We calculate the density of 8 crystals of two elements one by one with SevenNet-0 in SevenNet until one reaches 5.705 g/cm³ within 0.200 g/cm³.

Each candidate comes with a known mean atomic mass, listed below.

\begin{tabular}{lr}
\hline
candidate & mean atomic mass (u) \\
\hline
Ge11C (P3m1) & 67.58 \\
Pt2W (Cmcm) & 191.33 \\
SiO2 (P6\_3/mmc) & 20.03 \\
Ni3Sn (Cu3Au type) & 73.70 \\
HfO2 (I4\_1/amd) & 70.16 \\
TiCr2 (P6\_3/mmc) & 50.62 \\
Mn3Ge (P6\_3/mmc) & 59.36 \\
Ti5Ge3 (P6\_3/mcm) & 57.15 \\
\hline
\end{tabular}

For crystals of two elements, earlier results show that the density mostly rises with the mean atomic mass, with a higher mean atomic mass giving a higher density. This steers the search.

First we calculate Pt2W and obtain 20.395 g/cm³. Too high. We therefore turn to Ti5Ge3, whose mean atomic mass is lower at 57.15 u, and obtain 5.834 g/cm³. With this result the crystal matches 5.705 g/cm³, and the search stops after two runs.